# Density of Si2GeN4 (Cc) as a function of biaxial strain in the (001) plane

The question is what biaxial strain in the (001) plane brings the density of Si2GeN4 (Cc) to 4.17 g/cm³, give or take 0.01 g/cm³. It is settled by PBEsol calculations in GPAW. No setting other than -2, -1, 0, +1 and +2 % can be run.

The search begins at 0 %, which gives 4.28 g/cm³. +1 % is tried next because the value so far is too high and stretching a crystal usually lowers its density. The result is 4.22 g/cm³. The last two runs, joined by a straight line, point to about +1.8 %. The run is made at +2 %, the nearest setting, and gives 4.16 g/cm³. This lies close enough to the target of 4.17 g/cm³, and the search stops after three runs.